**SrCaTi2O6 (Cmmm): biaxial strain in the (001) plane required for a target band gap**

The biaxial strain in the (001) plane is sought at which SrCaTi2O6 (Cmmm) has a band gap of 2.14 eV, within 0.01 eV, using calculations with PBEsol+U in SIESTA. Structural relaxation had been carried out separately, with r2SCAN. Calculations are available only at -2, -1, 0, +1 and +2 %.

The initial run at 0 % yields 2.21 eV. The value is too high, but one run cannot show the direction. A second run at -1 % gives 2.25 eV. Drawn through the last two runs, a straight line meets the target at about +1.7 %. The next run is at +2 %, the nearest setting, and gives 2.14 eV. With this value inside the tolerance, no further runs are needed.

The table below summarizes every run, arranged in the sequence in which it was performed.

| strain (%) | band gap (eV) |
|---|---|
| 0 | 2.21 |
| -1 | 2.25 |
| 2 | 2.14 |